Finding the strain along [1-100] under uniaxial stress that gives Zn6Te5Se (P3m1) a chosen volume per atom

At which strain along [1-100] under uniaxial stress does the volume per atom of Zn6Te5Se (P3m1) reach 27.517 Å³, within 0.020 Å³? We answer this with vdW-DF-cx calculations in SIESTA. The setting must come from the list -2, -1, 0, +1 and +2 %, as these are the only values at which a run is possible.

The first run, at 0 %, gives 27.429 Å³.

So far the value is too low. Given that stretching a crystal usually gives it more volume, the search turns to +2 %, where the calculation yields 27.619 Å³.

The last two runs, joined by a straight line, point to roughly +0.9 %. We choose +1 %, the nearest available setting, and find 27.522 Å³.

This meets the target 27.517 Å³ within the tolerance and ends the search after three runs.